Value of biaxial strain in the (001) plane giving a required density for TiO2 (P4_2/mnm)

Which biaxial strain in the (001) plane gives TiO2 (P4_2/mnm) a density of 4.22 g/cm³, within 0.01 g/cm³? This is determined with r2SCAN in the unnamed plane-wave code. The available settings are limited to -1, -0.5, 0, +0.5 and +1 %.

Starting at 0 % gives 4.25 g/cm³. The value so far is too high. Since stretching a crystal usually lowers its density, the next run uses +1 %, which gives 4.19 g/cm³. By a straight line through the last two runs, the target lies near +0.50 %. At +0.5 %, the nearest available setting, the result is 4.22 g/cm³. This is within the tolerance. The search is complete after three runs.